The share of Sn replaced by Si that brings the lattice parameter b of ZnSnP2 (I-42d) to 7.6589 Å ± 0.0200 Å is sought, using PET-OMAD-S in UPET. Runs are possible only at 0, 25, 50, 75 and 100 %.

Starting at 25 % gives 7.8535 Å. The result exceeds the target. A second run at 75 %, to find the direction, gives 7.6639 Å. The target is met within the tolerance, which ends the search.